At which share of O replaced by Se does CaO (rock salt) have a volume per atom of 13.56 Å³? Tolerance 0.60 Å³. Runs use PET-OMAD-S in UPET 0.3.1. We can compute at 0, 25, 50, 75 and 100 % and at no other settings.

Initial setting 75 %. Got 22.84 Å³. Value too high so far. Direction unknown, so tried 25 %. Got 17.08 Å³.

Good direction. Not enough. Tried 0 %: 13.54 Å³. That is within the tolerance. We stop here.